### Searching crystals that contain gallium for a target formation energy

This search covers 11 crystals that contain gallium. The goal is a formation energy of -0.62 eV/atom within 0.02 eV/atom, and we calculate candidates one at a time using PBE+D3(BJ) in VASP.

For each candidate, the mean nearest-neighbour distance from earlier calculations is as follows.

```
candidate          mean nearest-neighbour distance (Å)
Ga3Se3N (P-62m)                                 2.0585
Ga2Tl2SeS3 (P3m1)                               2.5086
GaInAsP (P3m1)                                  2.4614
Ga2In2TeS3 (Cm)                                 2.4597
AlGa2N3 (P3m1)                                  1.9183
NbGaSe2S2 (Pm)                                  2.4262
GaInTeSe (Cm)                                   2.6213
Ga3SbTe6 (R3m)                                  2.8449
Ga2SeS (R3m)                                    2.4088
Ga3TeSe2 (Cm)                                   2.4886
LiGaNCl (R3m)                                   2.1253
```

Past results for crystals that contain gallium point the way: a larger mean nearest-neighbour distance has mostly come with a higher formation energy, and the choice follows from that.

We start with Ga2In2TeS3, which gives a formation energy of -0.52 eV/atom.

Being too high, this points towards a smaller mean nearest-neighbour distance. The candidate Ga2SeS, with a mean nearest-neighbour distance of 2.4088 Å, gives -0.63 eV/atom.

That matches the target of -0.62 eV/atom, and the search ends after two runs.